Among 12 films that contain phosphorus, I searched for one with an ionisation energy within 0.03 eV of 5.68 eV, calculating the candidates one at a time with PBE in VASP. Earlier calculations give the band gap of all candidates, as listed below.

| candidate | crystal structure | film | band gap (eV) |
|---|---|---|---|
| GaInP2(11-20) | R3m | 6.1 Å | 0.63 |
| BaGaCuP2(100) | I-4m2 | 7.9 Å | 0.27 |
| AlTlAsP(010) | Pm | 6.2 Å | 0.63 |
| Ga2InSb2P(11-20) | P3m1 | 8.7 Å | 0.86 |
| Al3InP4(11-20) | P3m1 | 7.9 Å | 1.89 |
| Al2PN(11-20) | R3m | 5.2 Å | 0.85 |
| Al3Ga2As3P2(100) | Imm2 | 4.0 Å | 1.93 |
| AlGaTlP3(010) | Imm2 | 6.0 Å | 0.39 |
| Al4As3P(010) | Cm | 6.0 Å | 0.35 |
| Al2Ga3P5(100) | I-4m2 | 5.8 Å | 0.51 |
| Al3B2P5(100) | Imm2 | 7.2 Å | 0.96 |
| In3P2N(110) | – | 13 Å, N at the surface | 0.15 |

Among films that contain phosphorus, earlier results show that those with a larger band gap mostly have a higher ionisation energy. I used this to guide the choice.

The first candidate is Al2Ga3P5(100), and its ionisation energy comes out as 5.52 eV. That is too low, so I turned next to a crystal with a larger band gap: GaInP2(11-20), whose band gap is 0.63 eV. It gives 5.31 eV. Here the result for GaInP2(11-20) went against the rule of thumb, away from the target. Since the band gap does not settle it, the search continues. Since the result is too low, the next candidate has a larger band gap. I chose Al3B2P5(100) (0.96 eV), which gives 5.49 eV. The result lies below the target, so the next candidate was Al3InP4(11-20), with a larger band gap of 1.89 eV. Its result is 5.66 eV. This crystal is the one I was looking for.